At which biaxial strain in the (001) plane does KCdSb (P4/nmm) attain a maximum zone-centre phonon frequency without LO shift of 146.9 cm⁻¹, within 0.5 cm⁻¹? The question was addressed by a series of PBEsol calculations in VASP. Calculations are available only at -3, -2, -1 and 0 %.

The first setting tested was -2 %, giving 151.2 cm⁻¹. Being above the target, this value calls for a second run to show which way to go. At -3 %, 153.6 cm⁻¹ was obtained. A linear estimate from the last two results places the target near -0.2 %. The closest available setting is 0 %, which gave 145.3 cm⁻¹. A straight line through the last two runs reaches the target at about -0.6 %. The nearest available setting, -1 %, gave 148.0 cm⁻¹. No setting meets the target. The target of 146.9 cm⁻¹ lies between the results for the neighbouring settings -1 % and 0 %, but neither is within the tolerance. The closest result, 148.0 cm⁻¹, was obtained with -1 %. Linear interpolation between the two results reaches the target at about -0.6 %.